Which share of Co replaced by Al gives CoSi (P2_13) a lattice parameter a of 4.398 Å? A result within 0.003 Å counts as a hit. Runs are made with r2SCAN in the unnamed code. Only a fixed set of settings is available. These are 0, 3.12, 6.25 and 12.5 %.

We start at 0 %. The result is 4.383 Å.

The first run was made at an extreme setting. Its result was too low. That leaves only the settings on one side. The next choice is 3.12 %, which gives 4.398 Å. The tolerance is met. The search took two runs in total.